Which of these 9 films with (010) faces reaches an electron affinity of 3.5 eV (within 0.1 eV)? We check one candidate after another with PBEsol+D3 calculations in SIESTA. All geometries were relaxed with PBEsol beforehand.

The table below lists the band gap for each candidate, as found in earlier calculations.

| candidate | crystal structure | film | band gap (eV) |
|---|---|---|---|
| NaLiAl2Se4(010) | C222_1 | 9.6 Å | 1.1 |
| LiC(010) | Immm | 16.9 Å | 2.6 |
| CaPbF4(010) | P2_1/m | 7.5 Å | 4.7 |
| Al5As4P(010) | Cm | 8.0 Å | 1.1 |
| Na2ZnSnO4(010) | C2/m | 6.3 Å | 1.3 |
| MgZnCd2S4(010) | Cm | 8.0 Å | 2.5 |
| LiInF4(010) | Pbcn | 5.9 Å | 4.6 |
| Si2GeN4(010) | P2_1/m | 4.4 Å | 0.7 |
| MgCd3S4(010) | P2_1/m | 7.6 Å | 0.6 |

For films with (010) faces, earlier results suggest that the band gap and the electron affinity tend to move in opposite directions: a larger band gap mostly means a smaller electron affinity. That guides which candidate to try.

Starting with MgCd3S4(010), we get 4.6 eV. The result is above the target, so we move to a larger band gap and try MgZnCd2S4(010), at 2.5 eV. It gives 3.8 eV. To bring the value down, we choose a crystal with a larger band gap, namely LiC(010) (2.6 eV). The result is 3.5 eV. So this crystal matches within the tolerance, and the search stops here.